Question: at which strain along [0001] under uniaxial stress does the transverse strain of Ti7CN6 (R-3m) reach -0.59 %, within 0.06 %? Calculations with PBE in VASP answer it. Runs can be made only at -2.4, -1.2, +1.2 and +2.4 %. Settings in between cannot be run.

The search begins at -2.4 %, with a result of 0.62 %.

Because a crystal that is stretched in one direction usually shrinks across it and the current value is too high, the next setting to try is -1.2 %. This yields 0.30 %.

A straight line through the last two runs reaches the target at about +2.1 %. The nearest available setting is +2.4 %. It gives -0.57 %.

The result is close enough to the target -0.59 %. No further run is needed.

The following table gives each run in the order it was made.

```
strain (%)	transverse strain (%)
-2.4	0.62
-1.2	0.30
2.4	-0.57
```